### The volume per atom of CsCl (CsCl type) as a function of share of Cs replaced by Rb

At what share of Cs replaced by Rb would the volume per atom of CsCl (CsCl type) reach 30.9 Å³, within 0.2 Å³? Calculations with PBEsol in VASP 6.6.1 were used to find out. Only a fixed set of settings was available for the simulations: 0, 33.3, 66.7 and 100 %.

A first calculation at 0 % yielded 33.7 Å³.

Since the first run, at one end of the settings, had landed too high, the remaining candidates all lay on one side of it. The calculation at 66.7 % followed and returned 31.0 Å³.

This matched 30.9 Å³ closely enough, and the search was complete.